Screening films with (11-20) faces that contain arsenic for a target ionisation energy

Which of 9 films with (11-20) faces that contain arsenic has an ionisation energy of 4.817 eV, within 0.040 eV? We calculate the ionisation energy for one candidate at a time with PBE in VASP. Earlier calculations give the mean nearest-neighbour distance of every candidate. The values are listed below.

```
candidate,crystal structure,film,mean nearest-neighbour distance (Å)
Al2Ga2AsP3(11-20),R3m,3.9 Å,2.3230
Al5SbAs3P(11-20),R3m,4.1 Å,2.4127
Ga2InSbAs2(11-20),P3m1,6.4 Å,2.5654
Al2Ga2BiSb2As(11-20),–,"9 Å, As at the surface",2.6081
CaCd2As2(11-20),P-3m1,6.7 Å,2.7681
Ga5SbAs4(11-20),R3m,6.2 Å,2.5004
AlGa2AsP2(11-20),P3m1,4.0 Å,2.3316
Al2GaAsP2(11-20),P3m1,7.9 Å,2.3694
Al8BiSbAs4P2(11-20),–,"8 Å, Bi at the surface",2.4519
```

The choice follows a trend seen in earlier results for films with (11-20) faces that contain arsenic. When the mean nearest-neighbour distance is larger, the ionisation energy is mostly lower.

We start with CaCd2As2(11-20). It gives 4.401 eV.

This falls short. The next candidate, Al2Ga2BiSb2As(11-20), has a smaller mean nearest-neighbour distance of 2.6081 Å. Its result is 4.700 eV.

A straight line through the last two results points to a mean nearest-neighbour distance of about 2.5455 Å. So Ga2InSbAs2(11-20), with 2.5654 Å, is next. This gives 4.818 eV.

This is the one that was looked for. The search stops after three runs.